Calculations with PBE0@PBE in GPAW were run one candidate at a time to find which of 11 crystals of space group Pnma gives a band gap of 4.565 eV within 0.200 eV. The crystal structures had been relaxed with PBE beforehand. The candidates and their known mean atomic mass were as follows.

```
candidate  mean atomic mass (u)
CsPbI3                   144.16
HfO2                      70.16
CdSnO3                    55.82
SrSnO3                    50.87
CsPbBr3                  115.96
Sr2WO5                    54.88
YF3                       36.48
KClO4                     23.09
TlPbBr3                  130.26
CsPbCl3                   89.29
GeF2                      36.88
```

The choice was guided by earlier results for crystals of space group Pnma, among which a higher mean atomic mass mostly went with a smaller band gap.

KClO4 was calculated first. Its band gap came out at 8.396 eV. Too high. The next candidate, CsPbCl3, had a higher mean atomic mass (89.29 u) and gave 4.993 eV. To bring the value down, a higher mean atomic mass was needed. CsPbBr3, at 115.96 u, was calculated and returned 4.452 eV. The result met the target of 4.565 eV within the tolerance, so this was the crystal being sought.